**Finding a crystal with a target band gap among crystals of three elements**

Candidate by candidate, r2SCAN+rVV10 calculations in the unnamed plane-wave code test 12 crystals of three elements for a band gap within 0.1 eV of 2.5 eV. From earlier calculations, the volume per atom of each candidate is known. The values are as follows.

```
candidate  structure  volume per atom (Å³)
CaMgF4          R-3m                 11.54
ScAlH6         Fm-3m                 11.90
SrHfBr6        Fm-3m                 43.95
Na2CrO4         Cmcm                 13.25
Zr2Se3S           Pm                 24.99
BaTiO3          P4mm                 12.80
Al2GaN3         Imm2                 10.69
BaAlGe         P-6m2                 28.11
Mg2CdS3         Immm                 18.42
Ga2GeO4        P-42m                 14.06
ZrSn2O4          I-4                 21.52
BaTeH6         Fm-3m                 23.31
```

In earlier results for crystals of three elements, candidates whose volume per atom is larger mostly have a band gap that is smaller. This guides which one the search tries. First up is Ga2GeO4, yielding 1.7 eV. Too low. We turn to Al2GaN3, whose volume per atom is smaller at 10.69 Å³, and obtain 3.8 eV. A straight line through the last two results puts the target at a volume per atom of about 12.78 Å³. Of the remaining candidates, BaTiO3 comes nearest with 12.80 Å³, and it gives 2.2 eV. Drawing a straight line through the latest two points, we expect the target at a volume per atom of about 12.40 Å³. ScAlH6, with 11.90 Å³, is the nearest choice and returns 2.7 eV. After four runs, the search ends without a match. The results so far and the rule that guides the search put the volume per atom of the wanted crystal between 11.90 Å³ and 12.80 Å³, yet none of the untried candidates falls in that range. The closest result belongs to ScAlH6, at 2.7 eV.